**Target band gap: candidates from crystals that contain lithium**

This search goes through 9 crystals that contain lithium one at a time, calculating the band gap with HSE06@PBE in GPAW, until one reaches 3.4 eV within 0.1 eV. The geometries used here come from an earlier relaxation with PBEsol. For guidance, the known mean atomic mass of each candidate:

| candidate | mean atomic mass (u) |
|---|---|
| Cs4NaLiGa2Cl12 (R3m) | 56.32 |
| LiNb2AgO6 (R32) | 39.66 |
| Li3TaNb2O9 (Cmmm) | 35.44 |
| KLiNb2O6 (R3) | 32.78 |
| Li6ICl5 (Cmmm) | 28.82 |
| LiZn5O3F5 (R3m) | 34.06 |
| SrCaLi4Nb4O14 (Amm2) | 31.29 |
| SrLi2Nb2O7 (Cmcm) | 33.28 |
| NaLiB2H8 (Amm2) | 4.97 |

Earlier results for crystals that contain lithium show that those with a higher mean atomic mass mostly have a smaller band gap, which guides the choice here. A first run on Li3TaNb2O9 returns a band gap of 3.7 eV. Too high. Moving to a higher mean atomic mass, we try LiNb2AgO6 (39.66 u), which gives 3.4 eV. This is the crystal we were looking for, so the search stops here.